For AlIn2N3 (I-4m2), we search for the strain along [001] under uniaxial stress that brings the minimum direct gap to 0.83 eV, accepting any result within 0.01 eV. All runs use r2SCAN in VASP. The structures were not relaxed with the method used for these calculations. They come from an earlier relaxation with PBEsol. Runs are available at 0, +1.2, +2.4 and +3.6 % and at no other settings.

The search opens with a run at 0 %, which gives 0.89 eV.

With the first run at a limit of the range and its value too high, the remaining choices all lie on one side. The run at +2.4 % yields 0.83 eV. That is within the tolerance, and the search stops here, after two runs in total.